**Finding a crystal with the wanted density among crystals of space group F-43m**

Among 11 crystals of space group F-43m, I wanted one with a density of 5.878 g/cm³, to within 0.200 g/cm³. The density was calculated with SevenNet-l3i5 in SevenNet 0.13.0 for one candidate at a time. The candidates, with their known mean atomic mass:

| candidate | mean atomic mass (u) |
|---|---|
| SrCrCdBiSe6 | 93.5 |
| CaLiAlAg | 45.5 |
| ZrNi4Ag | 72.3 |
| Li2GaPt | 69.7 |
| Ta4AlTe8 | 136.3 |
| TlIO4 | 65.9 |
| MgZrAlRu | 60.9 |
| Nb4AlTe8 | 109.2 |
| Cr4AlCuS8 | 39.6 |
| MgAl4SnO8 | 27.1 |
| V4AlTe8 | 96.3 |

For crystals of space group F-43m, earlier results point to a pattern: a higher mean atomic mass usually comes with a higher density. That is what I went by here.

1. I started with ZrNi4Ag, which gives 9.007 g/cm³.
2. To bring the value down I chose Cr4AlCuS8, with a lower mean atomic mass (39.6 u). It gives 3.720 g/cm³.
3. Linear estimate: mean atomic mass of about 52.9 u. Nearest candidate left: CaLiAlAg (45.5 u), result 3.762 g/cm³.
4. Since the result is below the target, I picked Li2GaPt, with a higher mean atomic mass of 69.7 u. Its result is 8.287 g/cm³.
5. A straight line through the last two results puts the target at a mean atomic mass of about 56.8 u. The nearest candidate left is MgZrAlRu (60.9 u), and it gives 5.839 g/cm³.

The result for MgZrAlRu is 5.839 g/cm³, close enough to 5.878 g/cm³. Done after five runs.